Task: find the pressure that gives Hf2TiVO8 (Pmm2) a lattice parameter a of 3.837 Å, within 0.001 Å. The answer comes from PBEsol calculations done in VASP. Only 0, 1.5, 3 and 4.5 GPa are possible as settings for the runs.

At 0 GPa, the first value is 3.843 Å. So far the result is too high. It is known that pressure usually shortens the lattice parameters. This points to 1.5 GPa as the next setting, which gives 3.837 Å. This is within tolerance: 3.837 Å at 1.5 GPa. The search stops here, after two runs.